We search 11 crystals of space group Pmm2 that contain oxygen for one whose volume per atom equals 13.54 Å³ within 0.30 Å³. Each candidate in turn gets a calculation with r2SCAN in VASP. The table below lists the mean atomic mass of each candidate, which is already known:

| candidate | mean atomic mass (u) |
|---|---|
| BaSrHfTiO6 | 54.7 |
| TaPb2BiO6 | 90.0 |
| ScCuSeO | 50.9 |
| Sr2HfPbO6 | 65.7 |
| SiGe3O8 | 31.2 |
| TiWSi2O8 | 34.7 |
| Sr2TaBiO6 | 66.1 |
| Cr2TlBiO6 | 61.3 |
| HfWO5 | 63.2 |
| KScTi2O6 | 27.6 |
| ZrHfSn2O6 | 60.3 |

To choose among the candidates, the search uses what earlier results show for crystals of space group Pmm2 that contain oxygen, namely that a higher mean atomic mass mostly comes with a larger volume per atom.

Starting with TiWSi2O8, we find a volume per atom of 9.33 Å³. Too low, so we pick a crystal with a higher mean atomic mass, namely HfWO5 at 63.2 u. It yields 14.10 Å³. The last two points, on a straight line, place the target near a mean atomic mass of 59.9 u. We choose ZrHfSn2O6, whose mean atomic mass of 60.3 u comes closest, and obtain 14.23 Å³. Against the rule of thumb, ZrHfSn2O6 takes us further from the target. The mean atomic mass does not decide the outcome alone. Since the value is too high, we choose BaSrHfTiO6, with a lower mean atomic mass of 54.7 u. The calculation gives 13.35 Å³. With this result, the search has found the crystal it needs.